## Searching crystals that contain arsenic for a wanted effective electron mass

Which of these 12 crystals that contain arsenic has an effective electron mass of 0.921 mₑ, within 0.010 mₑ? I calculated the effective electron mass one candidate at a time with rSCAN in VASP. The geometries used here were relaxed with r2SCAN first.

Here is the band gap for each candidate, taken from earlier calculations.

| candidate | structure | band gap (eV) |
|---|---|---|
| B3SbAsP | Imm2 | 0.7 |
| Al2In3As3P2 | R3m | 1.0 |
| Ga6SbAsP4 | C222 | 1.1 |
| SiGeAs2O | P2_1 | 1.1 |
| AlGa2SbAs2 | I-4m2 | 0.7 |
| AlGaInAs3 | P3m1 | 0.6 |
| Al2Ga2SbAs3 | Pm | 1.0 |
| AlGaIn4As6 | Cm | 0.4 |
| In3AsP2 | I-4m2 | 0.7 |
| Al3Ga3Sb5As | P3m1 | 0.4 |
| Li7NbAs4 | C2/c | 1.6 |
| Ga5As3P2 | Imm2 | 1.4 |

Guide for the choice: in earlier results for crystals that contain arsenic, those with a larger band gap mostly also have a larger effective electron mass.

Ga6SbAsP4 goes first and comes out at 0.128 mₑ.

Too low. Going to a larger band gap, I picked Li7NbAs4 (1.6 eV), which gives 0.921 mₑ.

So this crystal is the one, and no further candidates need checking.